**Screening crystals of two elements by minimum direct gap**

The search covers 14 crystals of two elements, looking for a minimum direct gap of 2.2 eV give or take 0.1 eV. Each candidate is calculated in turn, with PBEsol in GPAW. From earlier calculations, the candidates have the following values of formation energy.

\begin{tabular}{lrr}
\hline
candidate & structure & formation energy (eV/atom) \\
\hline
CuP2 & P2\_1/c & -0.1553 \\
In2Se3 & P6\_1 & -0.4983 \\
Cs2Te & Pnma & -1.0242 \\
PbF2 & Pnma & -2.3113 \\
Sc2O3 & R-3 & -3.5574 \\
TlBr & rock salt & -0.8794 \\
WSe3 & P4/mbm & 0.1174 \\
BaH2 & Pnma & -0.5428 \\
Ge5Sn & P2\_1 & 0.1051 \\
B2Te5 & I4/m & 0.1998 \\
Na2S & Pnma & -1.0506 \\
Cs2Te & antifluorite & -1.0303 \\
SrO & P6\_3/mmc & -2.7151 \\
InP & wurtzite & -0.2191 \\
\hline
\end{tabular}

Earlier results suggest a rule for crystals of two elements. Those with a higher formation energy mostly show a smaller minimum direct gap, and the next candidate is picked accordingly. The first candidate is WSe3, with a minimum direct gap of 0.6 eV. Since the value is too low, Na2S is chosen for its lower formation energy of −1.0506 eV/atom. Its result is 2.2 eV. This is the crystal that was looked for, so the search ends here.